Target: a band gap of 3.2 eV, within 0.1 eV. Candidates: 10 crystals that contain indium. Method: r2SCAN in GPAW 26.7.0, one candidate per run.

Earlier calculations provide these formation energies for the candidates:

| candidate | structure | formation energy (eV/atom) |
|---|---|---|
| Al3GaIn2SbAs5 | Cm | -0.4531 |
| Al4In2WO12 | P1 | -2.5689 |
| AlGa2In3As6 | Cm | -0.4341 |
| In2BiAs | P-4m2 | -0.1985 |
| In5Ag2Sn | P4mm | 0.0303 |
| GaIn4As5 | Imm2 | -0.4007 |
| AlGa4InSb6 | P3m1 | -0.2248 |
| ZnIn2Te4 | I-42m | -0.5049 |
| In2SbP | P4/mmm | 0.0170 |
| AlGaInBiSb4 | Ama2 | -0.0544 |

Within crystals that contain indium, earlier results indicate that the band gap is mostly smaller where the formation energy is higher. This guides which candidate comes next. The first candidate is AlGa4InSb6, with a band gap of 0.2 eV. Too low, so the search moves to a lower formation energy and takes ZnIn2Te4 (-0.5049 eV/atom), which yields 1.1 eV. Below the target. Next is Al4In2WO12, whose formation energy is lower at -2.5689 eV/atom, giving 3.2 eV. With this result, the crystal sought is found after three runs.